Using SevenNet with SevenNet-l3i5, the mean nearest-neighbour distance was computed candidate by candidate to find which of 11 crystals that contain lanthanum comes to 3.0471 Å within 0.0400 Å.

Already available for all candidates is the mean atomic mass, as listed here.

| candidate | structure | mean atomic mass (u) |
|---|---|---|
| LiLaNb2O7 | I-4m2 | 40.33 |
| LaGd2YO6 | P3m1 | 63.83 |
| NaLaTiO4 | I4mm | 39.11 |
| La5Ge3 | P6_3/mcm | 114.05 |
| LaCdCuPd | F-43m | 105.32 |
| LaFe2Si2 | I4/mmm | 61.35 |
| La2MgTiO6 | P4/mmm | 44.60 |
| LaAgO2 | R-3m | 69.69 |
| LaYScAlO6 | I-4 | 39.57 |
| LaMgScO4 | I4mm | 38.88 |
| LaTi2TaO8 | I-4m2 | 45.30 |

Earlier results for crystals that contain lanthanum show that those with a higher mean atomic mass mostly have a larger mean nearest-neighbour distance. This trend guided the choice of candidates. First in line is La5Ge3, yielding 3.1529 Å. As the value is above the target, LaCdCuPd is chosen next for its lower mean atomic mass of 105.32 u, and it gives 3.0198 Å. This crystal is therefore the one sought, and the search ends here.